The task is to find which of 10 films that contain gallium has an ionisation energy of 5.2 eV, within 0.1 eV. Single-candidate runs with PBE in SIESTA are used. Structures: relaxed with PBEsol prior to the calculations reported here.

The band gap of each candidate, known from earlier calculations, is listed below.

| candidate | crystal structure | film | band gap (eV) |
|---|---|---|---|
| Al2GaIn2P5(11-20) | R3m | 6.0 Å | 0.569 |
| GaSb(110) | zinc blende | 10.8 Å | 0.562 |
| Ga2S3(010) | Cc | 12.8 Å | 1.833 |
| MgScGaO4(11-20) | R3m | 8.2 Å | 3.113 |
| GaIn4Sb3As2(11-20) | R3m | 8.9 Å | 0.929 |
| GaInAs2(11-20) | P3m1 | 4.1 Å | 1.798 |
| AlGaIn2As3P(010) | Cm | 10.3 Å | 0.937 |
| Sc3Ga2N5(110) | I4/mmm | 6.6 Å | 0.835 |
| Al4GaAs5(100) | Imm2 | 8.0 Å | 1.176 |
| GaInSbAs(11-20) | P3m1 | 6.5 Å | 0.734 |

Among films that contain gallium, a larger band gap mostly goes with a higher ionisation energy, according to earlier results. The choice of the next candidate follows this trend.

Run 1: Ga2S3(010), ionisation energy 5.7 eV. Above target, so the next choice is AlGaIn2As3P(010), with a smaller band gap of 0.937 eV. It yields 5.0 eV. The straight line through the two latest results reaches the target near a band gap of 1.193 eV. The nearest candidate left is Al4GaAs5(100), at 1.176 eV, which gives 5.2 eV. This crystal satisfies the tolerance for the target value 5.2 eV, which ends the search after three runs.